Matching a target band gap within a set of crystals that contain aluminium

Which of 17 crystals that contain aluminium has a band gap of 0.8 eV, within 0.1 eV? We calculate the band gap with LDA in CP2K 2026.2, one candidate after another. The crystal structures come from an earlier relaxation with PBEsol. We start from the known mean atomic mass of the candidates, listed below.

```
candidate	structure	mean atomic mass (u)
Al4AsP3	R3m	34.47
AlIn2P3	Cm	58.26
Al3In2Sb5	R3m	91.94
AlGaO3	C2/m	28.94
Al2In4Sb2PN3	Pm	69.15
GaAlAs2	Cc	61.64
YAl2N3	Cmc2_1	30.82
LaAl2BiO6	P4_2/mcm	49.78
Al3Ga2BN6	P31m	26.27
Al3CoNi2	P2_1/m	42.88
Sc2Al3Ga	R-3m	40.10
Al3InN4	I4/mmm	31.47
AlIn2P2N	P3m1	55.43
AlGa3SbP3	P3m1	56.35
Al3In2N5	R3m	38.06
AlGa2BAs4	P3m1	59.62
YSc2AlN4	Cm	32.73
```

Earlier results for crystals that contain aluminium show that those with a higher mean atomic mass mostly have a smaller band gap. This guides the choice of candidates. We begin with AlIn2P3, which gives 1.2 eV. Since the result is too high, the next candidate has a higher mean atomic mass. We choose GaAlAs2 (61.64 u) and obtain 0.8 eV. The value lies within the tolerance, so this is the crystal in question and no further candidates need checking.